The task is to find the biaxial strain in the (001) plane at which Al2InN3 (Cmc2_1) has a minimum direct gap of 3.99 eV, to within 0.02 eV. Each run uses PBE0@PBE in GPAW. The crystal structures had been relaxed with r2SCAN before these calculations. Runs can only be done at -2, -1, 0, +1 and +2 %. Nothing in between is available.

The search begins at 0 %, with a result of 4.13 eV. The value is above the target. To find the direction, a second run is made at −1 %, giving 4.24 eV.

A straight line through the two latest runs crosses the target at about +1.3 %. The run at +1 %, nearest to this, gives 3.98 eV. This meets the target: at +1 %, the value is 3.98 eV.